## A search among crystals of four elements for a given bulk modulus

This search looks among 9 crystals of four elements for one with a bulk modulus of 127 GPa, within 4 GPa. Candidates are calculated one by one with PET-MAD-S 1.6 in UPET. For each candidate, earlier calculations provide the mean nearest-neighbour distance. These values are given in the table.

| candidate | mean nearest-neighbour distance (Å) |
|---|---|
| GaIn3BiP3 (Pmm2) | 2.530 |
| Cs4Hg2Te3S (Pm) | 3.018 |
| Nb3AgPtW3 (Pmmm) | 2.770 |
| Cd2Si2Sb3P (C2) | 2.473 |
| In2AgBiSe2 (I-4m2) | 2.696 |
| CdMoSiO6 (P312) | 1.855 |
| SnPb2TeSe2 (I4/mmm) | 3.080 |
| MgZn5Hg2Te8 (P3m1) | 2.687 |
| ZnCd4SeS4 (Cm) | 2.472 |

Earlier results for crystals of four elements show a trend. Those with a larger mean nearest-neighbour distance mostly have a lower bulk modulus. We use this to guide the choice.

1. GaIn3BiP3 is the first candidate. It gives 57 GPa.
2. Since the value is too low, we move to a smaller mean nearest-neighbour distance. The candidate is CdMoSiO6 (1.855 Å), which gives 148 GPa.
3. Since the value is too high, we move to a larger mean nearest-neighbour distance. The candidate is ZnCd4SeS4 (2.472 Å), which gives 60 GPa.

This search closes without a result. The target is 127 GPa. The results so far place the wanted mean nearest-neighbour distance between 1.855 Å and 2.472 Å. No untried candidate has a value there. The best result was 148 GPa, for CdMoSiO6.